# Setting the mean nearest-neighbour distance of LiCl (rock salt) through the choice of strain along [111] under uniaxial stress

For LiCl (rock salt), the strain along [111] under uniaxial stress giving a mean nearest-neighbour distance of 2.580 Å within 0.001 Å is located with PBE calculations in CP2K. The accessible settings are limited to -2, -1, 0, +1 and +2 %.

At +1 %, the first run yields 2.586 Å.

The value so far is too high. Since stretching a crystal usually moves its atoms apart, the next setting is 0 %, which gives 2.580 Å.

This lies within tolerance, so the search stops after two runs.